## W2Mo2Si7Ge (P4mm): finding the right biaxial strain in the (001) plane for a target volume per atom

Task: tune the biaxial strain in the (001) plane until W2Mo2Si7Ge (P4mm) has a volume per atom of 14.08 Å³, within 0.05 Å³. All runs are PET-OMat-S in UPET 0.3.1. The available settings are limited to -2.4, -1.2, 0, +1.2 and +2.4 %, and the answer must be sought among these.

First run at -1.2 %: 13.58 Å³. With the value too low and knowing that stretching a crystal usually gives it more volume, we step over to +1.2 %. That run gives 14.10 Å³. That matches 14.08 Å³ within the tolerance. Search finished.